Search over strain along [010] under uniaxial stress for a chosen volume per atom of Hg2Pb2Te3Se (Cm)

Using SevenNet-0 in SevenNet 0.13.0, I searched for the strain along [010] under uniaxial stress at which Hg2Pb2Te3Se (Cm) has a volume per atom of 35.858 Å³, to within 0.020 Å³. The available runs cover -1.2, 0, +1.2 and +2.4 % and nothing in between.

At 0 % the result is 35.798 Å³. With the value too low, I used what is known from physics: stretching a crystal usually gives it more volume. That pointed me to +1.2 %, and the run gave 35.902 Å³. Neither 0 % nor +1.2 % gives a result within the tolerance, although these neighbouring settings bracket the target of 35.858 Å³. +1.2 % is the closer of the two, with 35.902 Å³. If the value changes linearly between them, the target lies at about +0.7 %.